# Reaching a set volume per atom in BaTi2O5 (C2) by varying the biaxial strain in the (100) plane

I looked for the biaxial strain in the (100) plane at which the volume per atom of BaTi2O5 (C2) hits 12.40 Å³ (tolerance 0.03 Å³), using PBEsol in Quantum ESPRESSO 7.5. Runs are only available at -3.6, -2.4, -1.2 and 0 %.

I started at −2.4 % and got 12.21 Å³. Since stretching a crystal usually gives it more volume and the value so far is too low, −1.2 % is the next setting to try. It gives 12.40 Å³. That meets the target of 12.40 Å³ within the tolerance, so no further runs are needed.